## A target lattice parameter a among crystals of space group I-42d

Sought: a crystal among 9 crystals of space group I-42d with a lattice parameter a of 6.37 Å, to within 0.03 Å. Calculations use PBE+D3 in SIESTA, one candidate after another. Already available for each candidate is its mean atomic mass, as follows.

```
candidate,mean atomic mass (u)
GaAgTe2,108
MgSnP2,51
MgZnO2,30
MgSiP2,29
ZnSnAs2,83
AlAgTe2,98
LiInTe2,94
LiGaTe2,83
ZnGeAs2,72
```

Earlier results for crystals of space group I-42d show that those with a higher mean atomic mass mostly have a larger lattice parameter a, and this guides the choice. The search starts with MgZnO2, which gives 4.58 Å. Since the value is too low, GaAgTe2 follows, with its higher mean atomic mass of 108 u. The result is 6.38 Å. Its result matches the target of 6.37 Å within the tolerance, and the search stops after two runs.